# Finding the biaxial strain in the (0001) plane that gives TiSiC2 (P3m1) a chosen minimum direct gap

The aim is a minimum direct gap of 2.30 eV for TiSiC2 (P3m1), within 0.01 eV, and the setting to vary is the biaxial strain in the (0001) plane. Each run is an HSE06 calculation in Quantum ESPRESSO. The crystal structures had been relaxed beforehand with a different method, PBEsol. Keep in mind that the only settings I am able to compute are -1, 0, +1 and +2 %.

The first run, at 0 %, gives 2.23 eV.

This falls short of the target. To see which way the value moves, I add a run at -1 % and get 2.20 eV.

A linear estimate based on the last two runs points to about +2.3 %. At +2 %, the nearest available setting, the result is 2.29 eV.

That is within the tolerance, so I stop here.